For FeSe (Cmme), the biaxial strain in the (001) plane that brings the density to 6.19 g/cm³ within 0.01 g/cm³ was sought through calculations with rev-vdW-DF2 in VASP. No settings other than -1.2, 0, +1.2 and +2.4 % can be used in the calculations.

At 0 %, the first calculation yielded 6.10 g/cm³. Because stretching a crystal usually lowers its density, a value that is too low indicates on which side the next setting should lie. Accordingly, -1.2 % was tried, with a result of 6.19 g/cm³. As this falls within the tolerance, no further settings were examined.